A search among crystals that contain zirconium for a chosen bulk modulus

My question here is which of 9 crystals that contain zirconium reaches a bulk modulus of 130 GPa, with a tolerance of 4 GPa. I answered it by calculating candidates one after another with PBEsol in VASP.

For each candidate I already have the mean nearest-neighbour distance from previous calculations, which the following table lists.

| candidate | structure | mean nearest-neighbour distance (Å) |
|---|---|---|
| ZrPdSn | half-Heusler | 2.73 |
| ZrSi2GeO8 | P-1 | 1.81 |
| ZrHfTiSiO8 | Imm2 | 1.88 |
| ZrCd3 | Cu3Au type | 3.07 |
| Ba3ZrTi2O9 | P-3m1 | 2.16 |
| Zr3Au | Pm-3n | 2.81 |
| ZrGeO4 | P4/nbm | 1.86 |
| ZrHfGe2O8 | I-4m2 | 1.81 |
| ZrNiSi | Pnma | 2.46 |

Earlier results for crystals that contain zirconium show that those with a larger mean nearest-neighbour distance mostly have a lower bulk modulus. I use this to guide the choice of the next candidate. I began with ZrHfGe2O8, for which the bulk modulus comes out as 211 GPa. The result is above the target. Moving to a larger mean nearest-neighbour distance, I took ZrNiSi, at 2.46 Å, which gives 176 GPa. This is too high, so I turned to a crystal with a larger mean nearest-neighbour distance: Zr3Au, whose mean nearest-neighbour distance is 2.81 Å. It gives 130 GPa. I stop here, since this crystal meets the target of 130 GPa.